**Which of the crystals that contain lithium has the wanted mean nearest-neighbour distance**

We look for a crystal with a mean nearest-neighbour distance of 2.6906 Å within 0.0200 Å among 9 crystals that contain lithium. Each candidate gets its own PBEsol calculation in GPAW.

We start from the known mean atomic mass of all candidates:

```
candidate,structure,mean atomic mass (u)
Li3TlTe3,Pm-3m,86.86
LiAg2,P6/mmm,74.23
Li3Si2,P4/mbm,15.40
RbLiGe2,Imm2,59.42
LiAlTe2,R3m,72.28
LiCu4As2P,P4/mmm,55.24
LiAlPBr,P6_3mc,36.20
Cs2KLiCl4,P4mm,56.71
LiCdHg6,P4/mmm,165.36
```

Among crystals that contain lithium, a higher mean atomic mass mostly goes with a larger mean nearest-neighbour distance, according to earlier results. This guides our choice of candidates.

1. LiAlPBr comes first. Its mean nearest-neighbour distance is 2.3706 Å.
2. The value lies below the target, so the next candidate has a higher mean atomic mass: Li3TlTe3 at 86.86 u, giving 2.9612 Å.
3. A straight line through the last two results places the target at a mean atomic mass of about 63.65 u. Among the remaining candidates, RbLiGe2 comes nearest, with 59.42 u, and gives 2.6888 Å.

With this the target 2.6906 Å is reached, and this crystal is our answer. The search uses three runs.